Finding the share of Ba replaced by Sr that gives BaTiO3 (cubic perovskite) a chosen density

The question here is which share of Ba replaced by Sr gives BaTiO3 (cubic perovskite) a density of 5.384 g/cm³, to within 0.050 g/cm³. Calculations with rigid-ion Morse, run in LAMMPS, are used to answer it. Calculations are available only at the following settings: 0, 33.3, 66.7 and 100 %.

Run 1 is made at 0 %. It gives 6.039 g/cm³. The value obtained at the extreme setting used first is too high. This leaves only the settings on one side to be examined, beginning with 33.3 %, for which the calculation gives 5.720 g/cm³. From the last two results a linear estimate of 68 % follows. The nearest available setting to this is 66.7 %, which gives 5.389 g/cm³. That is within the tolerance, and no further run is needed.